Searching crystals of three elements for a given minimum optical phonon frequency

This section looks for one among 9 crystals of three elements with a minimum optical phonon frequency of 77.9 cm⁻¹, within 4.0 cm⁻¹. Candidates are calculated one at a time with PBEsol in Quantum ESPRESSO.

The table below lists the volume per atom of each candidate. These values come from earlier calculations.

<table>
<tr><th>candidate</th><th>structure</th><th>volume per atom (Å³)</th></tr>
<tr><td>Al3InSb4</td><td>P-43m</td><td>30.39</td></tr>
<tr><td>BPSe4</td><td>I-4</td><td>22.25</td></tr>
<tr><td>ZnPdF6</td><td>R-3</td><td>12.24</td></tr>
<tr><td>Al3NiCu2</td><td>P4/mmm</td><td>12.43</td></tr>
<tr><td>TlCu2S2</td><td>I4/mmm</td><td>18.21</td></tr>
<tr><td>Mg4ZnO5</td><td>I4/mmm</td><td>9.44</td></tr>
<tr><td>ZnSiS3</td><td>Cc</td><td>20.29</td></tr>
<tr><td>Au4SO</td><td>P-43m</td><td>20.02</td></tr>
<tr><td>MgZnCd2</td><td>Heusler</td><td>18.87</td></tr>
</table>

Among crystals of three elements, the volume per atom and the minimum optical phonon frequency mostly move in opposite directions. So a larger volume per atom points to a lower minimum optical phonon frequency. This guides the next choice. The first candidate is BPSe4. Its minimum optical phonon frequency comes out as 71.1 cm⁻¹. This lies below the target. A crystal with a smaller volume per atom is tried next: ZnSiS3, at 20.29 Å³. The result is 76.3 cm⁻¹. This is the crystal that was looked for. The search ends here.